Calculations with r2SCAN in VASP are used to find which of 13 crystals of space group Cmmm has a formation energy of −2.384 eV/atom, within 0.100 eV/atom. They are made for one candidate at a time.

We begin from the volume per atom of the candidates, available from earlier calculations and listed below.

```
candidate   volume per atom (Å³)
InAu3BiSb                   23.9
TiSiO4                       9.1
Ta3Nb                       18.1
SrCu2O3                     13.3
LaTaO4                      14.8
YTaO4                       13.3
TaInO4                      12.4
AgIr                        15.8
ZrHf2N                      17.6
Ge4TeSe3                    23.2
Si2GeSnO8                    9.2
ScTaO4                      11.9
Zr2SnPb3O9                  14.2
```

Among crystals of space group Cmmm, a larger volume per atom has mostly gone together with a higher formation energy in earlier results, and the search makes use of this.

Starting with AgIr, we find a formation energy of 0.402 eV/atom. Since the value is too high, the next candidate is TiSiO4, with a smaller volume per atom of 9.1 Å³. Its result is −3.075 eV/atom. A straight line through the last two results puts the target at a volume per atom of about 10.4 Å³. Of the remaining candidates, Si2GeSnO8 comes nearest, at 9.2 Å³, and it gives −2.297 eV/atom. This crystal satisfies the search, which ends here after three runs.